On the biaxial strain in the (110) plane required for a given density in SmClO (P4/nmm)

Using the unnamed code and PBEsol, a series of runs was performed on SmClO (P4/nmm) to locate the biaxial strain in the (110) plane at which its density equals 6.536 g/cm³ within 0.010 g/cm³. Calculations are available only at -0.8, 0, +0.8 and +1.6 %.

The first run, at 0 %, gives 6.510 g/cm³.

So far the value is too low. It is known that stretching a crystal usually lowers its density. The search therefore continues with -0.8 %, and the result is 6.580 g/cm³.

The results for -0.8 % and 0 %, which are neighbours among the available settings, lie on opposite sides of 6.536 g/cm³, and neither is within the tolerance. The closest result is that of 0 %, namely 6.510 g/cm³. Drawing a straight line between the two results, the target is met at about -0.30 %.